**Target mean nearest-neighbour distance of ZrSi3O8 (Fmm2): scan over biaxial strain in the (100) plane**

Calculations with rigid-ion Morse in LAMMPS were used to find the biaxial strain in the (100) plane giving ZrSi3O8 (Fmm2) a mean nearest-neighbour distance of 1.645 Å, within 0.001 Å. No runs were possible between or beyond the listed settings, which were -1.5, 0, +1.5 and +3 %.

The first run, at 0 %, gave 1.638 Å.

With the value so far too low, the search moved to the side indicated by the physics, because stretching a crystal usually moves its atoms apart. The run at +1.5 % gave 1.645 Å.

That met the target of 1.645 Å within the tolerance, so the search stopped.